Using r2SCAN in GPAW 26.7.0, I calculate the effective hole mass of one candidate at a time, looking among 10 crystals of space group R3m for a value of 0.614 mₑ within 0.050 mₑ. All calculations start from structures relaxed with PBEsol. Earlier calculations give the band gap of each candidate:

```
candidate   band gap (eV)
AlGaSbAs            0.865
CuSeCN              2.170
AlBP2               0.719
AlIn3Sb3As          0.444
AlInP2              1.679
GaIn3P4             0.936
CsLiTa2O6           3.163
HfTiPb2O6           2.914
B12SbP              2.805
Rb2TeI3Cl3          2.032
```

Guide for the choice: in earlier results for crystals of space group R3m, crystals with a larger band gap have mostly had a larger effective hole mass. I start with CuSeCN, which gives 0.508 mₑ. Below the target, so the next candidate should have a larger band gap. HfTiPb2O6, at 2.914 eV, gives 0.606 mₑ. The result is close enough to 0.614 mₑ. I take this crystal as the answer.